# Finding the strain along [0001] under uniaxial stress that gave Si3N4 (P6_3/m) a set band gap

Aim of this series: the strain along [0001] under uniaxial stress giving Si3N4 (P6_3/m) a band gap of 5.93 eV within 0.02 eV, found from runs with HSE06@PBE in GPAW. Before these runs, the structures had been relaxed using PBE. The runs were limited to -1.6, -0.8, 0, +0.8 and +1.6 %. No other settings were possible.

The first run, at 0 %, gave 5.72 eV. Since the value was too low and one run gave no direction, the next run was placed at +1.6 %. Result: 5.36 eV. From a straight line through the last two points, the target lay at about −0.93 %. At −0.8 %, the nearest available setting, the result was 5.90 eV.

Still short of the target after a step in the right direction, so the setting was moved on to −1.6 %. Result: 5.94 eV. The result lay within the tolerance, so the search stopped there. An interpolation between the runs put the exact value of 5.93 eV at about −1.400 %.